Calculations with r2SCAN in the unnamed code serve to find the biaxial strain in the plane normal to [001] that brings the shortest interatomic distance of BP (zinc blende) to 1.978 Å, to within 0.004 Å. Calculations are available only at -1.02, 0, +0.57 and +2.36 %, so the answer must be chosen from these settings.

In the first run, at 0 %, the value obtained is 1.964 Å. The value so far is too low. Since stretching a crystal usually moves its atoms apart, the next run uses +0.57 %, which gives 1.970 Å. Moving on in the same direction to +2.36 % gives 1.989 Å, since the previous step had not gone far enough. No available setting meets the target. The results for +0.57 % and +2.36 %, which are neighbouring settings, bracket 1.978 Å, but neither lies within the tolerance. The closer is +0.57 %, with 1.970 Å, and a straight line between the two results reaches 1.978 Å at about +1.32 %.

The following table summarizes every run in the sequence in which it was carried out.

```
strain (%)  shortest distance (Å)
0                           1.964
0.57                        1.970
2.36                        1.989
```